## The mean nearest-neighbour distance of GaAs (zinc blende) as a function of biaxial strain in the (001) plane

To determine the biaxial strain in the (001) plane that gives GaAs (zinc blende) a mean nearest-neighbour distance of 2.426 Å (within 0.003 Å), I performed calculations with r2SCAN in VASP 6.6.1. The available data are limited to the settings -3, -1.5, 0, +1.5 and +3 %.

A first calculation at 0 % yields 2.454 Å. The value so far is too high. Since stretching a crystal usually moves its atoms apart, I move to -1.5 %, which gives 2.441 Å. On a linear estimate from the last two runs, the target lies at about -3.2 %. The next run was therefore at -3 %, which is as close as the settings allow, and it gives 2.427 Å. With this result inside the tolerance, no further runs are needed. The search took three runs.